We ask which of 10 bromine-doped crystals has a substitution energy of -0.32 eV, within 0.07 eV. We compute the substitution energy for one candidate at a time with PET-MAD-S 1.6+D3(BJ) in UPET. For each candidate, the distance to the site's neighbours is known from previous calculations. These values are shown below.

```
candidate  crystal structure                                                                defect  mean distance to neighbours (Å)
MoSeS                    R3m    Br-doped, −3% biaxial strain in the (0001) plane, cell of 36 atoms                           2.5688
Mo2TeSe3                P3m1    Br-doped, −3% biaxial strain in the (0001) plane, cell of 24 atoms                           2.5783
Sn4SeS7                   Cm                                            Br-doped, cell of 24 atoms                           2.8437
Sb2Te2Se                 P-1                                            Br-doped, cell of 30 atoms                           3.1831
TiS2               CdI2 type                                            Br-doped, cell of 27 atoms                           2.6774
SnS2               CdI2 type  Br-doped, +1.6% biaxial strain in the (0001) plane, cell of 27 atoms                           2.8629
W4TeSe6S                P3m1                                            Br-doped, cell of 48 atoms                           2.5631
GaTlTeSe                 R3m                                            Br-doped, cell of 28 atoms                           2.7031
SnSe2              CdI2 type                                            Br-doped, cell of 27 atoms                           2.9165
Ga2SeS                  P3m1                                            Br-doped, cell of 32 atoms                           2.6145
```

Previous results on bromine-doped crystals indicate that the substitution energy is mostly lower where the distance to the site's neighbours is larger. The search relies on this trend.

Br-doped Mo2TeSe3 is calculated first. The result is 0.60 eV. Since the value is above the target, we try Br-doped SnS2, with a larger distance to the site's neighbours of 2.8629 Å. This gives -0.63 eV. A straight line through the last two results puts the target at a distance to the site's neighbours of about 2.7912 Å. Among the remaining candidates, Br-doped Sn4SeS7 comes nearest, at 2.8437 Å. It gives -0.31 eV. The target, -0.32 eV, is thus met by this crystal. In total the search took three runs.